Solution: choosing one of the crystals that contain silicon by its Young's modulus

Problem: which of 13 crystals that contain silicon has a Young's modulus of 95.63 GPa, within 6.00 GPa? I calculate the Young's modulus with PET-OMat-S in UPET, one candidate at a time.

From earlier calculations, the candidates have the following formation energies.

| candidate | structure | formation energy (eV/atom) |
|---|---|---|
| Si4GeSn2C5 | P3m1 | 0.35 |
| Si3P4 | P6_3/m | 0.07 |
| NbSi2 | P6_222 | -0.54 |
| ZnSiCS | R3m | -0.16 |
| Zr2VRu3Si3 | Amm2 | -0.77 |
| Co2Ni2Si7Ge | Fmm2 | -0.38 |
| CoPtRu2Si8 | P2/m | -0.38 |
| Si5Ge2Sn5 | P3m1 | 0.19 |
| HfTiRu4Si4 | P4/mmm | -0.61 |
| Ni2SiGe | P2_1 | -0.26 |
| Ga2SiSe | I-42d | -0.25 |
| ZnSiSbP | Pmm2 | -0.05 |
| V2NiPtSi4 | Pm | -0.39 |

I choose using a trend from earlier results for crystals that contain silicon: where the formation energy is higher, the Young's modulus is mostly lower. I begin with Ga2SiSe and get a Young's modulus of 85.85 GPa. Since that falls short, I pick Ni2SiGe, with the lower formation energy of -0.26 eV/atom. Its result is 91.61 GPa. That matches the target of 95.63 GPa within the tolerance, so I stop here.